## Searching among crystals with the wurtzite structure for a given band gap

Our task is to find, among 14 crystals with the wurtzite structure, a crystal whose band gap equals 3.8 eV within 0.1 eV. Calculations with GLLB-SC in GPAW 26.7.0 are carried out for one candidate at a time. The geometries were not optimized anew: they had been relaxed beforehand with r2SCAN.

The mean atomic mass of each candidate is already known and is listed below.

```
candidate,mean atomic mass (u)
MgSe,51.64
SiSn,73.40
CdTe,120.00
AlP,28.98
GaN,41.87
CdS,72.23
ZnSe,72.18
SiGe,50.36
AlSb,74.37
GaP,50.35
ZnTe,96.49
SiC,20.05
ZnS,48.72
CdSe,95.69
```

For crystals with the wurtzite structure, earlier results indicate that the band gap is mostly smaller where the mean atomic mass is higher. The choice of candidate is guided accordingly.

For CdS, the first candidate, the band gap is found to be 2.4 eV. This is too low, so a crystal with a lower mean atomic mass is taken next: GaN, with a mean atomic mass of 41.87 u. It gives 3.2 eV. As the result is too low, we proceed to AlP, whose mean atomic mass of 28.98 u is lower. The calculation gives 3.3 eV. Since the value is too low, the next candidate should have a lower mean atomic mass. We choose SiC (20.05 u), which gives 3.8 eV. The value is within the tolerance of the target, and this crystal is the one sought.